Which of the films that contain mercury has the wanted electron affinity

We look for a crystal among 10 films that contain mercury whose electron affinity is 4.7 eV, to within 0.1 eV. Candidates are calculated one by one with r2SCAN in the unnamed plane-wave code.

Earlier calculations give the mean nearest-neighbour distance for every candidate, as shown in the following table.

| candidate | crystal structure | film | mean nearest-neighbour distance (Å) |
|---|---|---|---|
| CdHgS2(100) | Pna2_1 | 7.2 Å | 2.467 |
| Zn2Cd2HgS5(11-20) | R3m | 8.0 Å | 2.385 |
| AlAgHg2S4(100) | I-42m | 8.6 Å | 2.318 |
| CdHg2Te2Se(11-20) | P3m1 | 9.2 Å | 2.702 |
| Mg2CdHgTe4(11-20) | P3m1 | 11.4 Å | 2.773 |
| Cd3Hg2SeS4(100) | I-4m2 | 4.2 Å | 2.479 |
| Cd3Hg2Se2S3(11-20) | R3m | 8.6 Å | 2.514 |
| MgHgS2(010) | Cm | 10.3 Å | 2.437 |
| Hg3TeS2(11-20) | P3m1 | 6.6 Å | 2.562 |
| Sr3Hg2PbCl12(11-20) | – | 8 Å, Hg at the surface | 2.691 |

Among films that contain mercury, a larger mean nearest-neighbour distance has mostly gone with a smaller electron affinity in earlier results. We use this to pick the next candidate.

We start with CdHgS2(100). Its electron affinity is 4.5 eV. Since the value falls short of the target, Zn2Cd2HgS5(11-20) was taken next because of its smaller mean nearest-neighbour distance of 2.385 Å. The result is 4.2 eV. The rule of thumb fails for Zn2Cd2HgS5(11-20), whose result lies further from the target. So the mean nearest-neighbour distance is not the only thing that counts. We continue the search. Since the value falls short of the target, AlAgHg2S4(100) was taken next because of its smaller mean nearest-neighbour distance of 2.318 Å. The result is 4.7 eV. AlAgHg2S4(100) gives 4.7 eV and meets the target. In total we needed three runs.